**Finding a suitable maximum zone-centre phonon frequency without LO shift among crystals of space group P4/mmm**

This example searches 8 crystals of space group P4/mmm for a maximum zone-centre phonon frequency without LO shift of 865.9 cm⁻¹, within 10.0 cm⁻¹. Using SevenNet with SevenNet-0, we calculate the candidates one by one. For each candidate, the mean nearest-neighbour distance is known from earlier calculations:

| candidate | mean nearest-neighbour distance (Å) |
|---|---|
| BaCaRu2O6 | 2.14 |
| TaFeSn2O6 | 2.12 |
| LuAlIn2O6 | 2.07 |
| K2TaVS6 | 2.56 |
| BaNb2PbO6 | 2.23 |
| TiGe2SnO6 | 2.10 |
| LiGe2BiO6 | 2.04 |
| ZnIn2SiO6 | 1.97 |

The choice is guided by earlier results for crystals of space group P4/mmm. In these, a larger mean nearest-neighbour distance mostly comes with a lower maximum zone-centre phonon frequency without LO shift.

The first candidate is BaCaRu2O6, with a maximum zone-centre phonon frequency without LO shift of 637.6 cm⁻¹. That is too low, so the next candidate should have a smaller mean nearest-neighbour distance: LiGe2BiO6, at 2.04 Å. It gives 818.3 cm⁻¹. A linear estimate from the two most recent results suggests a mean nearest-neighbour distance of roughly 2.01 Å. The closest candidate left is ZnIn2SiO6, at 1.97 Å, which yields 867.6 cm⁻¹. This matches the target within the tolerance, so this crystal is the one we were looking for.